## Identification of a crystal with a prescribed minimum direct gap among crystals that contain gallium

To identify which of 15 crystals that contain gallium reaches a minimum direct gap of 2.37 eV within 0.08 eV, the minimum direct gap is calculated candidate by candidate with optB88-vdW as implemented in SIESTA.

The following table lists the candidates together with their mean nearest-neighbour distance, taken from earlier calculations.

| candidate | mean nearest-neighbour distance (Å) |
|---|---|
| Ga3InSeS3 (P3m1) | 2.4706 |
| AlGa2P3 (P6_3mc) | 2.3988 |
| LiLu4GaS8 (F-43m) | 2.4789 |
| ZnGa4CdO8 (F-43m) | 2.0320 |
| Ga3InSe2S2 (P3m1) | 2.4991 |
| LuAlGa2S6 (R3) | 2.4103 |
| GaInS2 (R3m) | 2.4884 |
| GaP (P6_3/mmc) | 2.2812 |
| AlGa2As3 (P6_3mc) | 2.4984 |
| GaBAsP (R3m) | 2.1283 |
| AlGa2N3 (P6_3mc) | 1.9406 |
| NbGaO4 (P-4m2) | 1.9511 |
| Ga4As3P (Amm2) | 2.4568 |
| Zn2GaPN4 (I-4) | 1.8122 |
| Al2GaAsP2 (P3m1) | 2.4189 |

In earlier results for crystals that contain gallium, crystals with a larger mean nearest-neighbour distance were mostly found to have a smaller minimum direct gap, and this was taken into account in choosing the next candidate.

1. A value of 1.46 eV is found for the first candidate, Al2GaAsP2.
2. The result lies below the target. Accordingly, GaBAsP, whose mean nearest-neighbour distance of 2.1283 Å is smaller, is calculated next and gives 1.09 eV.
3. Contrary to expectation, the calculation of GaBAsP moves the result away from the target. The mean nearest-neighbour distance is thus not all that counts, and the search is continued. To raise the result, a crystal with a smaller mean nearest-neighbour distance is selected: Zn2GaPN4 (1.8122 Å). Its calculation yields 2.96 eV.
4. A linear estimate from the two most recent results suggests a mean nearest-neighbour distance of roughly 1.9119 Å. The closest candidate left is AlGa2N3, at 1.9406 Å, which yields 2.34 eV.

This crystal is therefore the one that was sought, and the search was concluded after four runs.